Among 14 crystals of four elements, one is sought whose band gap lies within 0.20 eV of 2.79 eV. Candidates are calculated one after the other, using HSE06+D3(BJ) in the unnamed plane-wave code. The geometries used here come from an earlier relaxation with PBE. For all candidates, the mean atomic mass is known in advance. It is listed here.

| candidate | structure | mean atomic mass (u) |
|---|---|---|
| Li2TaPO6 | R3 | 32.18 |
| Al4SbAs2N | R3m | 49.19 |
| Li2TaVO6 | R3 | 34.18 |
| Y2TaPO8 | Cm | 43.14 |
| HfCd2SnO6 | R3 | 61.80 |
| AlIn4Sb3As2 | R3m | 100.14 |
| YSc2GaN4 | R3m | 38.07 |
| HfZn2SnO6 | R3 | 52.40 |
| CdHgTeSe | R3m | 129.89 |
| ZrHfSn2O8 | Pmmm | 52.93 |
| Cs4PtIrF12 | P-3m1 | 63.72 |
| TaSbP4O10 | Pc | 36.66 |
| GaIn2As2P | P3m1 | 80.03 |
| NaLiI6O16 | P-4 | 43.64 |

For crystals of four elements, the band gap mostly falls as the mean atomic mass rises. Earlier results show this. The choice of the next candidate follows it. Starting with YSc2GaN4 gives 1.56 eV. Too low. Li2TaPO6 is chosen next for its lower mean atomic mass of 32.18 u. The result is 5.13 eV. Linear estimate from the last two results: mean atomic mass of about 36.04 u. Nearest remaining candidate: TaSbP4O10, at 36.66 u. Result: 2.70 eV. This crystal is the match. The search took three runs.